This section looks for the biaxial strain in the (001) plane that gives Si4SnC5 (Imm2) a band gap of 0.622 eV, allowing a tolerance of 0.010 eV. The calculations were carried out with PBEsol in SIESTA. For this part of the report, the only settings that could be modelled were -1, -0.5, 0, +0.5 and +1 %.

The search began with a run at -0.5 %, giving 0.683 eV. Since this is too high and a single run gives no direction, a second run followed at +0.5 %, giving 0.819 eV. The last two runs, joined by a straight line, point to about -0.95 %. At -1 %, the closest setting to that, the value is 0.616 eV. Since this is within the tolerance, the search stopped at this point, having taken three runs.